Goal of this workflow: among 10 point defects in crystals that contain aluminium, find one whose maximum gap near the Fermi level is within 0.100 eV of 0.620 eV. The candidates are calculated one at a time in the unnamed code at the r2SCAN level. The table below lists the distance to the site's neighbours of each candidate, taken from earlier calculations.

```
candidate  crystal structure                      defect  mean distance to neighbours (Å)
AlIn3S6                   R3  Pb-doped, cell of 40 atoms                            2.741
Sc2AlInO6                 R3  Cd-doped, cell of 40 atoms                            2.220
Al8SbAs7                  C2                    7.14% Sn                            2.632
Al2SbAs                   Cm                    4.17% Ge                            2.644
AlGa5N6                 P3m1  Ge-doped, cell of 48 atoms                            1.909
BaLaAlS4              P2_1/m  Sc-doped, cell of 28 atoms                            2.698
Al2GaAsP2              I-4m2                      25% Pb                            2.720
AlAg2BS4                 I-4  In-doped, cell of 40 atoms                            2.437
BaAl2O4               P6_322  Cd-doped, cell of 42 atoms                            2.092
AlGaIn2O6              P-6m2  Sn-doped, cell of 30 atoms                            2.107
```

The search draws on a trend seen in earlier results for point defects in crystals that contain aluminium: a larger distance to the site's neighbours mostly comes with a smaller maximum gap near the Fermi level.

1. The first candidate is Cd-doped Sc2AlInO6, and its maximum gap near the Fermi level comes out at 3.807 eV.
2. Above target. Going to a larger distance to the site's neighbours, we calculate Pb-doped AlIn3S6 (2.741 Å) and get 0.625 eV.

This is the crystal we were looking for, and the search ends here.